# Strain along [010] under uniaxial stress as a control parameter for the uniaxial stress of Hf3SiO8 (Immm)

For Hf3SiO8 (Immm), the strain along [010] under uniaxial stress is sought at which the uniaxial stress comes to −3.1 GPa, with a tolerance of 0.7 GPa. Each run is a PBE calculation in CP2K 2026.2. Calculations are available only at -1.6, -0.8, +0.8 and +1.6 %.

The search starts at +1.6 %, where the result is 6.3 GPa.
So far the value is too high. It is known that more stretching needs more tensile stress. The next run accordingly used +0.8 % and obtained 3.2 GPa.
From a linear estimate through the last two points, the target lies at about −0.83 %. The next run therefore uses −0.8 % and gives −3.4 GPa.
This meets the target −3.1 GPa within the tolerance, and no further run is needed.